The question here is which of 12 films with (110) faces has an ionisation energy of 5.079 eV, within 0.100 eV. The ionisation energy is calculated one candidate at a time with TPSS in VASP. These calculations start from structures that had previously been relaxed with PBE. Earlier calculations provide the band gap for every candidate, as summarised below.

| candidate | crystal structure | film | band gap (eV) |
|---|---|---|---|
| SiC(110) | zinc blende | 13.9 Å, H-capped | 1.651 |
| MgSiN2(110) | I-42d | 4.9 Å | 2.094 |
| Pb2TeS(110) | P4/mmm | 12.6 Å | 0.742 |
| ZnO(110) | zinc blende | 9.8 Å | 1.222 |
| SiS2(110) | I-42d | 7.6 Å | 2.510 |
| RbAu(110) | CsCl type | 11.9 Å | 0.982 |
| Hf2Sn3O10(110) | – | 7 Å, Hf at the surface | 1.878 |
| SiO2(110) | C222_1 | 13.2 Å | 1.792 |
| TiO2(110) | rutile | 13.1 Å | 2.159 |
| SnO2(110) | – | 7 Å, Sn at the surface | 1.655 |
| Li3Sb(110) | Fm-3m | 13.9 Å | 1.151 |
| Li3As(110) | Fm-3m | 19.5 Å | 1.322 |

Among films with (110) faces, a larger band gap has mostly gone together with a higher ionisation energy in earlier results. The search uses this as a guide.

We start with Pb2TeS(110), which gives 4.560 eV. The result lies below the target. We therefore move to a larger band gap and calculate Li3Sb(110) (1.151 eV), which yields 3.899 eV. The step to Li3Sb(110) increased the distance to the target. Clearly the band gap does not account for everything, so we continue. Since the value is too low, the next candidate is SiC(110), with a larger band gap of 1.651 eV. Its result is 5.101 eV. This crystal is the one sought, and the search ends with three runs in total.